The band gap of HfZn2GeO6 (R3) is to be brought to 2.85 eV, within 0.01 eV, by choosing the biaxial strain in the (0001) plane. Calculations use PBEsol in Quantum ESPRESSO. Only the settings -0.8, 0, +0.8 and +1.6 % are available for calculation.

Run 1 is at +1.6 % and gives 2.61 eV. A value that is too low at the end of the range leaves only one direction open. This was the case for the first run. The next run used 0 %. The calculation gave 2.78 eV. From a straight line through the last two results, the target lies at about -0.66 %. The next run is at -0.8 % and gives 2.85 eV. With 2.85 eV, the run at -0.8 % meets the target of 2.85 eV. The search used three runs.